The question addressed by these r2SCAN calculations in VASP is at which strain along [0001] under uniaxial stress the volume per atom of GaAlN2 (P3m1) equals 11.050 Å³, within a tolerance of 0.010 Å³. Runs can be performed at 0, +1, +2 and +3 %, and at no settings in between.

At 0 %, the first calculation gives a value of 10.921 Å³. At this point the result is too low. It is known that stretching a crystal usually gives it more volume. This points the search toward +2 %, where the value is 11.052 Å³. After two runs, the target is reached: +2 % gives 11.052 Å³, close enough to 11.050 Å³. Between the runs, the value would equal 11.050 Å³ exactly at roughly +1.97 %, by interpolation.